At what pressure does the volume per atom of In3SbP2 (I-4m2) come to 26.97 Å³, within 0.09 Å³? The runs below, done with PBEsol in VASP 6.6.1, answer this. I should say that runs are possible at 0, 1.5, 3 and 4.5 GPa and at nothing in between.

Starting at 4.5 GPa, the result was 26.40 Å³. Up to now the value is too low. It is known that pressure lowers the volume per atom. Following that, the search moves on to 1.5 GPa, where the result is 27.56 Å³. The linear estimate from the two latest runs is about 3.0 GPa. At 3 GPa, the nearest setting available, the result was 26.94 Å³. This result is close enough to 26.97 Å³, so no further runs are needed. The search took three runs in total.

For reference, this is the full list of runs, in the same order as they were carried out.

| pressure (GPa) | volume per atom (Å³) |
|---|---|
| 4.5 | 26.40 |
| 1.5 | 27.56 |
| 3 | 26.94 |